## Selecting one of the crystals that contain silicon by band gap

Which of 13 crystals that contain silicon has a band gap of 6.014 eV, within 0.200 eV? To answer this, candidates are calculated one after another using HSE06 in VASP 6.6.1. Structural relaxation was carried out separately, with PBE, before the present calculations were run. The table below lists the known mean atomic mass of each candidate.

```
candidate	structure	mean atomic mass (u)
TiSi3O8	C2/m	21.68
Si5GeN8	R-3m	23.22
Ba6SiTeN2	P-6m2	100.77
SiGeAs8C4	P-43m	53.44
BaSc2Si2O8	P-3c1	31.65
Si2N2O	Imm2	20.04
Si3N4	I-43d	20.04
SiGeO4	P6_3	27.45
Si3Ge	P2_1/m	39.22
SiGeSn2O8	Cmmm	38.84
ZrSi3O8	P3	25.29
ZnHgSiS4	I-4	60.33
ZrSiO4	P-6m2	30.55
```

Among crystals that contain silicon, a higher mean atomic mass has mostly gone with a smaller band gap in earlier results. This trend is used to choose which candidate to try.

Starting with ZnHgSiS4 gives a band gap of 2.803 eV.

This is too low, so a crystal with a lower mean atomic mass comes next: ZrSiO4, whose mean atomic mass is 30.55 u. It gives 6.347 eV.

Drawing a straight line through the two latest results gives a mean atomic mass of about 33.35 u. BaSc2Si2O8, with 31.65 u, is the nearest of those remaining and gives 6.078 eV.

This crystal is therefore the one being looked for.